Here the question is which of 8 crystals that contain silicon reaches a maximum zone-centre phonon frequency without LO shift of 375.6 cm⁻¹ within 20.0 cm⁻¹, answered by calculating one candidate at a time with LDA in VASP.

The volume per atom of each candidate, known from earlier calculations, is listed in the following table.

<table>
<tr><th>candidate</th><th>structure</th><th>volume per atom (Å³)</th></tr>
<tr><td>Mg2SiGeN4</td><td>Pc</td><td>11.0</td></tr>
<tr><td>TaSi3Ge4</td><td>P-43m</td><td>22.0</td></tr>
<tr><td>TiMoSi2</td><td>Pmm2</td><td>14.1</td></tr>
<tr><td>TiCoNi2Si2</td><td>Pmc2_1</td><td>11.6</td></tr>
<tr><td>ZrSiO4</td><td>Cmmm</td><td>10.1</td></tr>
<tr><td>MoSiGe</td><td>I4mm</td><td>13.9</td></tr>
<tr><td>CoSi2</td><td>fluorite</td><td>12.3</td></tr>
<tr><td>TiMoSi2</td><td>Pmmm</td><td>13.8</td></tr>
</table>

Among crystals that contain silicon, a larger volume per atom has mostly gone with a lower maximum zone-centre phonon frequency without LO shift in earlier results, and the choice of candidates follows this trend.

The search opens with TiMoSi2 (Pmmm), whose maximum zone-centre phonon frequency without LO shift comes out at 436.3 cm⁻¹. Too high. A crystal with a larger volume per atom is chosen, TiMoSi2 (Pmm2) (14.1 Å³), and gives 439.6 cm⁻¹. This step, to TiMoSi2 (Pmm2), took the result away from the target despite the rule of thumb, and the volume per atom is therefore not all that matters. As the value is above the target, TaSi3Ge4 is chosen next for its larger volume per atom of 22.0 Å³, and it gives 359.5 cm⁻¹. This crystal is therefore the one sought, and the search ends here.